Out of 13 antimony-doped crystals, we want the one with a substitution energy of 3.101 eV, within 0.100 eV. Candidates are calculated in turn with PBE+D3(BJ), using VASP 6.6.1.

For each candidate, the change in volume per atom is already known from earlier calculations, as listed here.

| candidate | crystal structure | defect | change in volume (%) |
|---|---|---|---|
| Hf2TeSe3 | P3m1 | Sb-doped, cell of 24 atoms | 0.057 |
| NbWSe4 | Pmma | Sb-doped, cell of 24 atoms | 0.335 |
| TiSn2S6 | P-3m1 | Sb-doped, cell of 36 atoms | 1.754 |
| MoSnSe2S2 | P3m1 | Sb-doped, cell of 24 atoms | 2.117 |
| TaNbW2S8 | Pmm2 | Sb-doped, cell of 24 atoms | 3.957 |
| VW2MoS8 | Pmm2 | Sb-doped, cell of 24 atoms | 4.041 |
| Pt2TeSe2S | Pm | Sb-doped, cell of 24 atoms | −0.410 |
| WMoSe2S2 | Pm | Sb-doped, cell of 24 atoms | 0.672 |
| HfTeS | P-6m2 | Sb-doped, cell of 24 atoms | 3.176 |
| W2SeS3 | P-6m2 | Sb-doped, cell of 36 atoms | 1.457 |
| Sn3Se4S2 | Cm | Sb-doped, cell of 27 atoms | −0.539 |
| TaMoSe2S2 | R3m | Sb-doped, cell of 24 atoms | 0.244 |
| TaMo3Te2S6 | P-6m2 | Sb-doped, cell of 36 atoms | −0.395 |

Among antimony-doped crystals, a larger change in volume per atom has mostly gone with a higher substitution energy in earlier results. That guides which candidate we try. For Sb-doped VW2MoS8, the first candidate, the substitution energy is 5.340 eV. Above the target, so a smaller change in volume per atom is next: Sb-doped W2SeS3 with 1.457 %. Result: 2.790 eV. The linear estimate from the last two results is a change in volume per atom of about 1.772 %. Of those left, Sb-doped TiSn2S6 is nearest at 1.754 %: 3.120 eV. So this crystal is the one we were looking for.